Finding a crystal with a given change in volume per atom among point defects in crystals that contain boron

To find which of 11 point defects in crystals that contain boron reaches a change in volume per atom of 1.95 % within 0.20 %, candidates are calculated in turn with r2SCAN in the unnamed code. The table below gives the distance to the site's neighbours of each candidate, taken from earlier calculations.

```
candidate  crystal structure                      defect  mean distance to neighbours (Å)
TiB2                  P6/mmm  Mn-doped, cell of 54 atoms                             2.38
B                       R-3m  Sn-doped, cell of 48 atoms                             2.15
FeCo3B4                   Pm  Mn-doped, cell of 32 atoms                             2.16
BaB6                   Pm-3m                    2.08% Cl                             2.28
ScB2                  P6/mmm   P-doped, cell of 24 atoms                             1.94
TaB2                  P6/mmm  Hf-doped, cell of 24 atoms                             2.45
Mo3B2                 P4/mbm  Nb-doped, cell of 30 atoms                             2.64
MoB2                    R-3m   W-doped, cell of 24 atoms                             2.34
UReB4                   Cmmm  Nb-doped, cell of 24 atoms                             2.75
AlB2                  P6/mmm  Si-doped, cell of 24 atoms                             2.40
RuB2                    Pmmn   P-doped, cell of 24 atoms                             2.04
```

Previous work on point defects in crystals that contain boron indicates that a larger distance to the site's neighbours usually accompanies a smaller change in volume per atom. This relation helps decide which candidate to try next.

Starting with Nb-doped UReB4, we obtain -2.13 %. Since the last result is too low, BaB6 with 2.08% Cl is chosen next for its smaller distance to the site's neighbours of 2.28 Å. The calculation gives 2.07 %. The result falls within the tolerance, so this crystal is the one sought, found after two runs.